The pressure at which the band gap of HfPbSO2 (Pmm2) attains 1.92 eV, to within 0.02 eV, is to be determined. For this purpose, calculations are carried out with HSE06@PBE using GPAW. The geometries had been obtained in advance by relaxation with PBEsol. The settings open to calculation are restricted to 0, 4, 8, 12 and 16 GPa.

A value of 1.99 eV results from the first run, at 0 GPa. A value that is too high was obtained in the first run, which used the end point of the range of settings. The remaining settings all lie on one side of it, and 4 GPa is taken next. It gives 1.91 eV. This value lies within the tolerance of the target, so the search is concluded after two runs.